Calculations with CP2K at the PBEsol level are applied to 13 films with (110) faces, one at a time, to find a crystal whose minimum direct gap is 0.83 eV within 0.20 eV.

For each of the candidates, the mean nearest-neighbour distance has already been calculated in earlier work, and these values are collected in the table below.

\begin{tabular}{lrrr}
\hline
candidate & crystal structure & film & mean nearest-neighbour distance (Å) \\
\hline
Sr2InPO6(110) & Fm-3m & 5.4 Å & 1.8114 \\
AlPO4(110) & C222\_1 & 10.2 Å & 1.5859 \\
SrF2(110) & fluorite & 4.1 Å & 2.3809 \\
SrC2(110) & I4/mmm & 8.7 Å & 1.7605 \\
PbS(110) & rock salt & 8.5 Å & 2.7556 \\
InP(110) & zinc blende & 16.9 Å & 2.5440 \\
InCuSe2(110) & I-42d & 4.1 Å & 2.4398 \\
GeS2(110) & I-42d & 9.8 Å & 2.1870 \\
YAsO4(110) & I4\_1/amd & 7.5 Å & 1.8182 \\
NbNO(110) & I4\_1md & 8.4 Å & 1.8870 \\
ZnMoO4(110) & P2/c & 3.6 Å & 1.7981 \\
CdGeAs2(110) & I-42d & 8.4 Å & 2.4914 \\
LaVO4(110) & I4\_1/amd & 5.3 Å & 1.8242 \\
\hline
\end{tabular}

For films with (110) faces, earlier results show that the mean nearest-neighbour distance and the minimum direct gap mostly move in opposite directions, with a larger mean nearest-neighbour distance usually coinciding with a smaller minimum direct gap, and the search made use of this.

The search starts with NbNO(110), for which the calculation gives 1.85 eV. The value lies above the target, which points to a candidate whose mean nearest-neighbour distance is larger. For GeS2(110), with 2.1870 Å, the result is 1.92 eV. The value for GeS2(110) departs from the target rather than approaching it, a reminder that the mean nearest-neighbour distance is not the only factor involved. Because the last value is too high, InCuSe2(110) is chosen next for its larger mean nearest-neighbour distance of 2.4398 Å, yielding 1.27 eV. Joining the last two results by a straight line suggests a mean nearest-neighbour distance near 2.6109 Å. The nearest remaining candidate is InP(110), with 2.5440 Å, for which the result is 0.92 eV. This value matches the target of 0.83 eV within the tolerance, so this crystal is the one sought.